We want to find the strain along [111] under uniaxial stress at which the transverse strain of SnSb (rock salt) comes to -0.72 %, to within 0.08 %, and use MACE-MPA-0 calculations in MACE for this purpose. We cannot choose the setting freely, because runs are possible only at -2, -1, +1 and +2 %.

Our first run is at -2 %. It gives 0.79 %.

Our current result is too high. We know from physics that a crystal that is stretched in one direction usually shrinks across it. This points to -1 % as the next setting, and the calculation gives 0.39 %.

A linear estimate based on the last two runs places the target at roughly +1.8 %. At +2 %, the closest setting we can use, the result is -0.75 %.

This agrees with the target within the tolerance, which concludes the search.